Which strain along [110] under uniaxial stress gives GePb4C3 (P-43m) a transverse strain of -0.42 %, within 0.04 %? Runs with PBE in GPAW are used to find it. Runs are available only at -1.5, -0.75, +0.75 and +1.5 %.

Run one is at -0.75 % and gives 0.20 %. So far the result is too high. Because a crystal that is stretched in one direction usually shrinks across it, the search moved to +0.75 %. That run gave -0.20 %. A straight line through the last two results meets the target near +1.57 %. The run at +1.5 % gives -0.40 %. The search finished after three runs. The last result is within the tolerance.